**Finding among crystals that contain tellurium a crystal with a target minimum direct gap**

The target was a minimum direct gap of 0.55 eV, with a tolerance of 0.05 eV, and the candidates were 8 crystals that contain tellurium. Each run used PBE+D3(BJ) in ABINIT 10.8.3 and covered a single candidate. The calculations started from structures that had been relaxed with PBEsol.

The known mean atomic mass of each candidate is given below.

```
candidate	structure	mean atomic mass (u)
CdTe	P6_3mc	120.0
MgCd5Te6	P3m1	112.7
CdTe	P6_222	120.0
HgTe	P3_221	164.1
KAlTe2	I4/mcm	80.3
MgTe	P6_3mc	76.0
ZnTe	P6_222	96.5
Mg2HgTe2Se	P3m1	97.2
```

Earlier data on crystals that contain tellurium showed a higher mean atomic mass mostly paired with a smaller minimum direct gap. The next candidate was chosen with this in mind. Starting with CdTe (P6_3mc), we found a minimum direct gap of 0.81 eV. The last value exceeded the target, so HgTe, with its higher mean atomic mass of 164.1 u, was calculated next, giving 0.54 eV. With the value inside the tolerance around the target of 0.55 eV, this crystal was the answer, found after two runs.